## Density of Sc5In2N7 (R-3m) and the biaxial strain in the (0001) plane required for a given value

This entry determines, by calculations with PET-OMat-S in UPET 0.3.1, the biaxial strain in the (0001) plane that brings the density of Sc5In2N7 (R-3m) to 5.417 g/cm³ within 0.009 g/cm³. Results can be obtained at 0, +0.75, +1.5 and +2.25 % and at no other setting.

The initial run is made at 0 % and gives 5.482 g/cm³.

The value so far is too high. Since stretching a crystal usually lowers its density, the next setting is +1.5 %, which gives 5.362 g/cm³.

From the last two runs, a linear estimate puts the target at about +0.81 %. At +0.75 %, the nearest setting to this, the result is 5.422 g/cm³.

That result lies within the tolerance, and the search is complete.